From a set of 10 films that contain phosphorus, a crystal with a surface energy of 1.57 J/m², within 0.01 J/m², is to be found. For this, SevenNet-0+D3(BJ) calculations in SevenNet 0.13.0 are carried out on one candidate after another. The following table gives, for each candidate, the mean nearest-neighbour distance taken from earlier calculations.

```
candidate          crystal structure    film  mean nearest-neighbour distance (Å)
Al2InAs2P(010)                    Cm   8.1 Å                                 2.40
AlGaInP3(010)                     Cm   5.9 Å                                 2.37
Al2GaAsP2(010)                  Imm2   7.8 Å                                 2.35
Al2AsP(11-20)                   P3m1   9.8 Å                                 2.37
GaIn4P5(11-20)                   R3m   6.2 Å                                 2.48
Al4GaSb2P3(11-20)                R3m   6.1 Å                                 2.42
Al2Ga2InP5(100)                 Imm2   5.9 Å                                 2.36
GaAlP2(11-20)                   P3m1   9.6 Å                                 2.34
CaIn2P2(11-20)              P6_3/mmc   4.0 Å                                 2.58
BP(10-10)                   wurtzite  13.9 Å                                 1.92
```

Earlier results for films that contain phosphorus show that those with a larger mean nearest-neighbour distance mostly have a lower surface energy. This guides the choice of candidates.

The first crystal taken up is GaIn4P5(11-20), and its surface energy is found to be 0.76 J/m².

This is below the target, so a crystal with a smaller mean nearest-neighbour distance is taken next. The choice is BP(10-10), whose mean nearest-neighbour distance is 1.92 Å, and it gives 1.57 J/m².

The crystal thus meets the target of 1.57 J/m², and the search concludes.